Among 14 crystals that contain magnesium, the search looks for an effective electron mass of 0.22 mₑ, allowing 0.01 mₑ. Each candidate is calculated separately with r2SCAN in the unnamed code. The structures used here come from a prior relaxation with PBEsol. Known values of the band gap, from previous calculations, for all candidates:

\begin{tabular}{lr}
\hline
candidate & band gap (eV) \\
\hline
Mg3ZrHf2O9 (P4/mmm) & 1.471 \\
MgZn2CdO4 (Pm) & 1.294 \\
Mg3ZnSi4N8 (P1) & 4.304 \\
Mg4CdS5 (R3m) & 2.905 \\
MgTaNbO6 (P-42\_1m) & 2.862 \\
Mg5Se2S3 (R3m) & 3.451 \\
MgGeN2 (R-3m) & 3.009 \\
MgZn3Si4N8 (P1) & 3.979 \\
Mg3Zn2O5 (R-3m) & 3.121 \\
MgZn4O5 (I-4) & 1.676 \\
MgCdGeSnO6 (R3) & 2.248 \\
Li4Mg2SiGeO8 (Pm) & 4.987 \\
MgZnO2 (C2/m) & 2.945 \\
MgZn4O5 (R3m) & 1.451 \\
\hline
\end{tabular}

Earlier results for crystals that contain magnesium show that those with a larger band gap mostly have a larger effective electron mass. This guides the choice of candidates.

Run 1: MgZn4O5 (I-4), with an effective electron mass of 0.24 mₑ. This is too high, so the next candidate has a smaller band gap: MgZn4O5 (R3m), with 1.451 eV. It gives 0.23 mₑ. The target is met by MgZn4O5 (R3m), at 0.23 mₑ, after two runs.